# Screening crystals that contain tantalum for a target mean nearest-neighbour distance

Which of 10 crystals that contain tantalum has a mean nearest-neighbour distance of 2.2354 Å, within 0.0200 Å? I calculate the mean nearest-neighbour distance candidate by candidate with PBEsol in GPAW. The mean atomic mass is already known for each candidate:

| candidate | structure | mean atomic mass (u) |
|---|---|---|
| YTaW4 | F-43m | 167.5 |
| TaCu3TeSe3 | R3m | 92.0 |
| Ta2Mo3 | C2/m | 129.9 |
| TiTa5C6 | P-3m1 | 85.4 |
| Ta2Nb4AsP5 | Cm | 80.3 |
| TaGaNi2 | Heusler | 92.0 |
| ZrTaC2 | Fd-3m | 74.0 |
| Ta2AlGa | Pmmm | 114.7 |
| HfTa4NbC6 | P3m1 | 88.9 |
| Ta2Nb2AsP3 | C2 | 89.4 |

Among crystals that contain tantalum, a higher mean atomic mass has mostly gone with a larger mean nearest-neighbour distance in earlier results. I let this guide my choice.

The first candidate is Ta2Mo3, which gives 2.6993 Å.

Since the result exceeds the target, I choose ZrTaC2, with a lower mean atomic mass of 74.0 u. It yields 2.2537 Å.

This crystal is the one I was looking for, so the search ends here.